## Which of the crystals of space group P-6m2 has the wanted maximum zone-centre phonon frequency without LO shift

This search goes through 10 crystals of space group P-6m2 for a maximum zone-centre phonon frequency without LO shift of 232 cm⁻¹, within 20 cm⁻¹. PET-MAD-S 1.6 calculations in UPET 0.3.1 treat one candidate at a time. Each candidate's volume per atom is already known from earlier calculations, as listed below.

| candidate | volume per atom (Å³) |
|---|---|
| RbPb2PBr2 | 32.333 |
| LaMg2Te3F | 25.542 |
| TaWMo2C4 | 12.259 |
| Nb2Mo3N5 | 10.415 |
| Zr2Pb2P3Cl3 | 23.220 |
| VWC2 | 11.392 |
| K4PCl | 31.288 |
| SnPbBi2 | 39.966 |
| HfTiN2 | 10.515 |
| TaNb6C7 | 11.659 |

Among crystals of space group P-6m2, a larger volume per atom has mostly gone with a lower maximum zone-centre phonon frequency without LO shift in earlier results. The choice follows this trend. LaMg2Te3F comes first. Its maximum zone-centre phonon frequency without LO shift is 279 cm⁻¹. That is too high, so the next candidate has a larger volume per atom: RbPb2PBr2, at 32.333 Å³. It gives 224 cm⁻¹. The result lies within the tolerance, so this is the crystal being sought.